For In4BiSb3 (P-43m), the strain along [001] under uniaxial stress is varied until the volume per atom comes to 37.063 Å³ within 0.009 Å³. Runs use MACE 0.3.16 with MACE-MPA-0. The available settings are 0, +0.8, +1.6 and +2.4 %. Runs at other settings are not possible.

The first run, at 0 %, gives 36.892 Å³. With the value too low, the search moves toward +0.8 % because stretching a crystal usually gives it more volume. That run gives 36.955 Å³. Drawing a straight line through the last two runs puts the target at about +2.17 %. The run at +2.4 %, nearest to it, gives 37.067 Å³. With this result inside the tolerance, the search for 37.063 Å³ is complete.